Among 10 crystals of three elements, we want one with a band gap of 1.714 eV, give or take 0.060 eV. The calculations use G0W0@PBE in VASP 6.6.1 and treat one candidate per run. The geometries used here come from an earlier relaxation with r2SCAN+D3(BJ). The following table gives the known mean atomic mass of each candidate.

```
candidate  structure  mean atomic mass (u)
H5C9Cl           P-1                   9.9
Al2TeSe         P3m1                  65.1
AlB5N6         P-62m                  13.8
ScInTe3         P3m1                 108.5
HfSnS4          P3m1                  70.9
Zr3Se2S4         P-1                  62.2
SnSeS           P3m1                  76.6
GeSn2Se6       P-31m                  87.1
Ga4Se3S         P3m1                  68.5
MgSn5O6           Pm                  59.5
```

To choose the next candidate, the workflow relies on earlier results for crystals of three elements: in these, a higher mean atomic mass mostly comes with a smaller band gap. First up is AlB5N6, with a result of 5.428 eV. The result is above the target. We move to a crystal with a higher mean atomic mass, GeSn2Se6 at 87.1 u, and obtain 0.870 eV. The linear estimate from the last two results is a mean atomic mass of about 73.5 u. We take HfSnS4, the nearest candidate left with 70.9 u, and obtain 2.025 eV. Fitting a straight line to the last two results places the target at a mean atomic mass of about 75.3 u. SnSeS, at 76.6 u, is the closest of those left, and its result is 1.589 eV. At this point the search has run out of useful candidates. Based on what we have computed and on the rule we followed, the wanted crystal should have its mean atomic mass somewhere between 70.9 u and 76.6 u. None of the remaining candidates does. The closest we came was SnSeS, with 1.589 eV.